### Adjustment of share of Hf replaced by Zr to obtain a prescribed band gap for HfO2 (Pbca)

This section describes a search for the share of Hf replaced by Zr that brings the band gap of HfO2 (Pbca) to 3.63 eV, with a tolerance of 0.02 eV. All runs use PBE in CP2K 2026.2. Relaxed structures from PBEsol served as input for the calculations reported here. Calculations can be performed only at 0, 25, 50, 87.5 and 100 %.

The initial setting is 25 %, for which the calculation gives 3.81 eV.

The value obtained so far lies above the target. To determine the direction in which to proceed, a run at 87.5 % is added, and 3.57 eV is obtained.

The target lies between the results at 25 % and 87.5 %, so the next run is made at 50 %, between these two settings. It gives 3.64 eV.

With this result inside the tolerance, the search is complete after three runs.

An exact value of 3.63 eV is expected at roughly 55.4 %, as estimated by interpolation between runs.

The table below lists each run described above, in the order of execution.

| share replaced (%) | band gap (eV) |
|---|---|
| 25 | 3.81 |
| 87.5 | 3.57 |
| 50 | 3.64 |